### Finding the biaxial strain in the (110) plane that gives CaHg (CsCl type) a chosen volume per atom

The target is a volume per atom of 26.964 Å³ for CaHg (CsCl type), within 0.060 Å³, and the variable to adjust is the biaxial strain in the (110) plane. Each run was a calculation with PET-MAD-S 1.6 in UPET 0.3.1. It should be said that runs could only be carried out at 0, +1, +2 and +3 %, and no intermediate settings were considered.

At 0 %, the first calculation gives 26.580 Å³.

It is known that stretching a crystal usually gives it more volume. As the result up to this point was too low, this pointed towards +1 %, which gave 26.976 Å³. The result is within the tolerance of the target, so the search finished after two runs.